The question is at which share of N replaced by C the volume per atom of ZrN (rock salt) reaches 12.938 Å³, within 0.050 Å³. Calculations with rev-vdW-DF2 in VASP answer it. Only the settings 0, 25, 50, 75 and 100 % are available for runs.

Starting at 25 % gives a value of 12.233 Å³. This is too low. One run does not show which way to go. A second run at 0 % gives 12.003 Å³. The last step went the wrong way. The next run is on the other side, at 75 %. It gives 12.705 Å³. A straight line through the two latest points reaches the target at roughly 100 %. The setting 100 % comes closest. The run there gives 12.943 Å³. The result matches the target of 12.938 Å³ within the tolerance. The search stops after four runs.